Tuning the band gap of Ag2SO4 (Fddd) by thickness of a film with (010) faces

The question here concerns Ag2SO4 (Fddd): for what thickness of a film with (010) faces is its band gap equal to 1.20 eV, within 0.01 eV? I address it with LDA, as implemented in SIESTA. The crystal structures used here had previously been relaxed with r2SCAN. The available data are limited to the settings 5.7, 8.5, 11.3 and 14.2 Å.

I started the search at 5.7 Å, where the value comes out as 1.39 eV.
I began at one end of the range of settings, and the result there was too high. All remaining candidates lie on the opposite side, so the second run uses 8.5 Å. It gives 1.24 eV.
The last step went in the right direction but not far enough, so I moved further, to 14.2 Å. This gives 1.19 eV.
That is close enough to 1.20 eV, and the search is complete.